Adjustment of the biaxial strain in the (110) plane for a chosen volume per atom of Ba2TiSnO6 (P4/mmm)

Calculations with the chgnet package at the CHGNet 0.3.0 level were used to find the biaxial strain in the (110) plane for which the volume per atom of Ba2TiSnO6 (P4/mmm) lies within 0.02 Å³ of 14.09 Å³. Only a fixed set of settings could be run, namely -1, -0.5, 0, +0.5 and +1 %.

The starting point was -0.5 %, where the value came out as 13.85 Å³. It is known that stretching a crystal usually gives it more volume. Because the current value was too low, this pointed to +0.5 % as the next setting, and the run there gave 14.01 Å³. According to a linear estimate, the target lies at about +1.00 %. The run at +1 %, as close to this as the settings allow, gave 14.10 Å³. The result meets the target of 14.09 Å³ within the tolerance, which ended the search after three runs.

The table below collects each of these runs in chronological order.

```
strain (%)  volume per atom (Å³)
-0.5                       13.85
0.5                        14.01
1                          14.10
```